The aim is to find the biaxial strain in the (001) plane at which the band gap of LiHO (P4/nmm) reaches 5.02 eV, within 0.01 eV. This is determined by calculations with r2SCAN+D3(BJ) in VASP. Calculations are available only at the following settings: -2, -1, 0, +1 and +2 %.

Starting at 0 %, the calculation returns 5.08 eV. Too high so far. The direction cannot be inferred from a single run, so the next run is at +1 %, with a result of 5.02 eV. This is within the tolerance, and the search was stopped after two runs.